**The uniaxial stress of IrWO5 (Amm2) as a function of strain along [010] under uniaxial stress**

At which strain along [010] under uniaxial stress does the uniaxial stress of IrWO5 (Amm2) reach -7.15 GPa, within 0.70 GPa? I answer this question with calculations using PET-MAD-S 1.6 in UPET. The available data are limited to the settings -2, -1, +1 and +2 %.

The first run, at +2 %, gives 6.58 GPa. The value so far is too high. Since more stretching needs more tensile stress, I move to +1 %, which gives 3.37 GPa. A linear estimate from the last two results places the target near -2.3 %. I therefore ran at -2 %, the closest setting available, which gives -7.51 GPa. This meets the target of -7.15 GPa within the tolerance, which concludes the search.